My aim is a crystal among 10 crystals that contain aluminium with an effective electron mass of 0.496 mₑ, give or take 0.010 mₑ. I run rSCAN calculations in GPAW for one candidate after another. The starting point was a set of structures relaxed earlier with PBEsol. Earlier calculations already provide the band gap of each candidate. I list these values here.

<table>
<tr><th>candidate</th><th>band gap (eV)</th></tr>
<tr><td>Al2GaInO6 (R3)</td><td>3.90</td></tr>
<tr><td>Al4TeSeS2 (Pm)</td><td>1.90</td></tr>
<tr><td>Al2GaP2N (I-4m2)</td><td>0.80</td></tr>
<tr><td>ScAlGa2N4 (P-42m)</td><td>3.12</td></tr>
<tr><td>ScAlN2 (R3m)</td><td>3.46</td></tr>
<tr><td>YAl4GaN6 (Cm)</td><td>3.33</td></tr>
<tr><td>Ba3HfAl2O8 (Cm)</td><td>3.23</td></tr>
<tr><td>Al4GaInN6 (Cm)</td><td>2.87</td></tr>
<tr><td>AlGa2AsP2 (P3m1)</td><td>1.81</td></tr>
<tr><td>InAlN2 (R3m)</td><td>1.24</td></tr>
</table>

Among crystals that contain aluminium, earlier results show that a larger band gap mostly goes with a larger effective electron mass. I let this guide which candidate to try.

Starting with Al2GaP2N, I get 0.165 mₑ for the effective electron mass. Since the result is too low, I moved to InAlN2, whose band gap is larger at 1.24 eV. The result is 0.164 mₑ. For InAlN2 the value moved the wrong way, contrary to what the rule of thumb suggests. So the band gap does not decide everything, and I carry on. Since the result is too low, I moved to Al4TeSeS2, whose band gap is larger at 1.90 eV. The result is 0.503 mₑ. That result, 0.503 mₑ for Al4TeSeS2, is close enough to 0.496 mₑ, and the search ends here after three runs.